## Selecting a crystal with a prescribed minimum optical phonon frequency from crystals of space group Pmc2_1

This section searches 10 crystals of space group Pmc2_1 for a minimum optical phonon frequency of 32 cm⁻¹, with a tolerance of 3 cm⁻¹. Each candidate is calculated in turn with r2SCAN using the unnamed code.

Earlier calculations provide the volume per atom for all candidates. These values are collected below.

| candidate | volume per atom (Å³) |
|---|---|
| MgCdTe2 | 34.530 |
| GaAlN2 | 10.885 |
| ZnBeS2 | 16.883 |
| GaInAsN | 18.675 |
| ZnBeSe2 | 19.851 |
| ZnCdTe2 | 31.788 |
| ZnAlNO | 11.025 |
| MgZnSe2 | 24.523 |
| ZnBeTe2 | 25.495 |
| GaInAsP | 24.155 |

For crystals of space group Pmc2_1, earlier results indicate that the volume per atom and the minimum optical phonon frequency mostly move in opposite directions: a larger volume per atom tends to accompany a smaller value of minimum optical phonon frequency. The choice of candidates follows this. The calculation for ZnBeTe2, taken first, yields 50 cm⁻¹. Because the result is too high, ZnCdTe2 is calculated next. Its volume per atom of 31.788 Å³ is larger, and it yields 31 cm⁻¹. The crystal therefore meets the requirement, and no further candidate is examined.